Problem: which of 9 crystals that contain niobium has a Drude plasma energy of 3.546 eV, within 0.200 eV? I calculate the Drude plasma energy with PBEsol in VASP, one candidate at a time.

Here is the Fermi velocity of each candidate as known from earlier calculations.

| candidate | structure | mean Fermi velocity (×10⁵ m/s) |
|---|---|---|
| TiNbAsC | R3m | 3.0 |
| NbMo | CsCl type | 8.6 |
| NbNi3 | I4/mmm | 4.1 |
| NbSnC2 | R3m | 4.4 |
| NbCrSi | P3m1 | 3.2 |
| NbCu2Ir | P4/mmm | 3.5 |
| NbWMo2 | Imm2 | 7.6 |
| TaNbW2 | F-43m | 7.2 |
| NbB2 | P6/mmm | 8.4 |

Earlier results for crystals that contain niobium show that those with a higher Fermi velocity mostly have a higher Drude plasma energy. I use this to choose the next candidate. First I calculate TaNbW2: 8.059 eV. Too high. I move to a lower Fermi velocity and choose TiNbAsC (3.0 ×10⁵ m/s), which gives 2.776 eV. A straight line through the last two results puts the target at a Fermi velocity of about 3.6 ×10⁵ m/s. Of the crystals left, NbCu2Ir comes nearest (3.5 ×10⁵ m/s), and it gives 5.515 eV. Linear estimate: a Fermi velocity of about 3.1 ×10⁵ m/s. Among the remaining crystals NbCrSi is closest, with 3.2 ×10⁵ m/s, and I find 4.420 eV. Answer: no match found. Going by the results so far and the rule I followed, the Fermi velocity of the wanted crystal should lie between 3.0 ×10⁵ m/s and 3.2 ×10⁵ m/s. No untried candidate falls in this interval. The nearest value came from TiNbAsC, with 2.776 eV.